The aim is to find the share of Ge replaced by Si at which AlGaGeO5 (Pc) has a density of 4.409 g/cm³, to within 0.030 g/cm³. Each run uses r2SCAN in the unnamed code. Results can be obtained at 0, 25, 50, 75 and 100 %, but not at intermediate settings.

Run one is made at 50 % and gives 4.089 g/cm³.

This is too low, and one run does not show which direction to take. A second run at 0 % gives 4.394 g/cm³.

This meets the tolerance. The search is complete.